A volume per atom of 9.5 Å³, within 0.6 Å³, is the target for a search among 11 crystals that contain aluminium. The calculations use PET-MAD-S 1.6 in UPET 0.3.1, one candidate after another. Known values of the mean atomic mass for all candidates:

```
candidate     structure  mean atomic mass (u)
AlInB2N4            R3m                    27
AlGa3SbAs3         Pmm2                    73
AlIn5N6            P3m1                    57
HfZn3AlGa2         C2/c                    77
Al2GaAs3          I-4m2                    58
AlGa2SbN4            Pm                    43
Al3InC3           P-6m2                    33
Al2CuRu            Cmmm                    55
Al3InN4           Pm-3m                    31
Al3GaInSb5           Cm                    87
SrAl2       cubic Laves                    47
```

The search is guided by a trend seen in earlier results for crystals that contain aluminium: where the mean atomic mass is higher, the volume per atom is mostly larger as well.

For the first candidate, HfZn3AlGa2, the volume per atom comes out as 17.8 Å³.

The result is too high. A crystal with a lower mean atomic mass follows, Al2CuRu at 55 u, and gives 13.0 Å³.

Drawing a straight line through the last two results gives a mean atomic mass of about 39 u. AlGa2SbN4, with 43 u, lies nearest and yields 12.5 Å³.

Too high, so the search moves to a lower mean atomic mass. The choice is Al3InC3, with 33 u, which gives 13.7 Å³.

For Al3InC3, the result moved the wrong way. The mean atomic mass is therefore not the only guide. Since the value lies above the target, AlInB2N4 is chosen next for its lower mean atomic mass of 27 u. It yields 9.3 Å³.

The result lies within the tolerance, so this crystal is the one sought. The search took five runs.